## Finding the strain along [1-100] under uniaxial stress that gives WMoSe2S2 (P-6m2) the minimum direct gap we want

Our goal here is a minimum direct gap of 0.79 eV for WMoSe2S2 (P-6m2), within 0.01 eV. We vary the strain along [1-100] under uniaxial stress and calculate each setting with GLLB-SC in GPAW 26.7.0. The structures we start from come out of an earlier relaxation with r2SCAN+D3(BJ), not with the method used here. We can only run calculations at -0.5, 0, +0.5 and +1 %, so those are the settings we have to work with.

Running first at 0 %, we get 0.75 eV. That is too low, and one run doesn't tell us which way to go, so we try +0.5 % next, which gives 0.71 eV. A straight line through the last two runs hits the target at about −0.50 %. The nearest setting we can use is −0.5 %, and it gives 0.79 eV. That falls inside the tolerance around the target, and we are done after three runs.